Biaxial strain in the (001) plane as a means of setting the volume per atom of LiPd (CsCl type)

For LiPd (CsCl type), the biaxial strain in the (001) plane is sought that yields a volume per atom of 12.92 Å³, with a tolerance of 0.02 Å³. Answers are obtained from PBEsol calculations carried out with CP2K. Runs could be performed exclusively at -1, 0, +1 and +2 %, and no intermediate settings were considered.

The first run, at 0 %, gives 12.77 Å³. The value obtained so far is too low. Since stretching a crystal usually gives it more volume, the next run used +2 %, which gave 12.99 Å³. A straight line through the last two runs reaches the target at approximately +1.4 %. The nearest available setting, +1 %, gives 12.87 Å³. With the target of 12.92 Å³ falling between the results for +1 % and +2 %, and no further setting available between them, the search ends without a result inside the tolerance. The nearest value, 12.87 Å³, is obtained for +1 %. By linear interpolation, the target would correspond to approximately +1.4 %.